This memo describes a search for the strain along [001] under uniaxial stress at which CdS (zinc blende) has a transverse strain of -1.28 %, within 0.10 %. Each run is a calculation with r2SCAN in VASP 6.6.1. Only the settings -3, -1.5, +1.5 and +3 % can be used for the calculations.

Starting at +1.5 %, the calculation gives -0.64 %. The value so far is too high. Since a crystal that is stretched in one direction usually shrinks across it, the next run moves to +3 %, which gives -1.27 %. This meets the tolerance, and no further runs are needed.